## The density across crystals of the Cu3Au type and the search for a target value

The target is a density of 3.49 g/cm³, within 0.50 g/cm³, among 12 crystals of the Cu3Au type. We evaluate the candidates singly with optB88-vdW in VASP.

Each candidate comes with a known mean atomic mass, listed below.

```
candidate	mean atomic mass (u)
Ga3Rh	78
ZnNi3	60
YAl3	42
MgAg3	87
AlPt3	153
HfIr3	189
Al3Cu	36
Al3Rh	46
Hf3Cu	150
AlCo3	51
In3Rh	112
MgPb3	161
```

The choice follows a trend in earlier results for crystals of the Cu3Au type: a higher mean atomic mass usually comes with a higher density.

The search starts with MgAg3 and yields 8.16 g/cm³. Since the value lies above the target, we choose a lower mean atomic mass and calculate Al3Cu (36 u), which gives 3.94 g/cm³. It is the crystal the search is after, so no further candidate is checked.